Which of the crystals of space group Cmmm has the wanted formation energy

Among 15 crystals of space group Cmmm, which one reaches a formation energy of -0.5856 eV/atom, to within 0.1000 eV/atom? Candidates are calculated one by one with PBEsol in VASP.

The mean nearest-neighbour distance of each candidate is known from earlier calculations and is listed below.

```
candidate    mean nearest-neighbour distance (Å)
TaAlO4                                      1.94
Fe3Cu                                       2.45
V5Ir                                        2.53
AgPF4                                       2.00
Al3Pd5                                      2.58
AlSbSe2O2                                   2.13
CeLuMgGe2                                   2.75
Al8Ni5Cu2Ir                                 2.50
ZrHf2GeO8                                   1.98
SiSn2CO8                                    1.66
Sc2GaInN4                                   2.19
MgHg3O4                                     2.22
TaCrS4                                      2.34
Ba3SrSi8                                    2.70
In3CoNi2                                    2.57
```

Among crystals of space group Cmmm, the mean nearest-neighbour distance and the formation energy have mostly risen together in earlier results: where the mean nearest-neighbour distance is larger, the formation energy is usually higher. The search uses this as a guide. Starting with MgHg3O4, the formation energy is -0.8147 eV/atom. That is too low, so the next candidate should have a larger mean nearest-neighbour distance: TaCrS4, with 2.34 Å. It gives -0.7546 eV/atom. A linear estimate from the last two results gives a mean nearest-neighbour distance of about 2.68 Å. The closest remaining candidate is Ba3SrSi8 (2.70 Å). Its result is -0.3846 eV/atom. The last two results, on a straight line, call for a mean nearest-neighbour distance near 2.50 Å. Al8Ni5Cu2Ir comes closest with 2.50 Å and gives -0.5954 eV/atom. With this, the crystal that meets the target of -0.5856 eV/atom is found, and the search ends.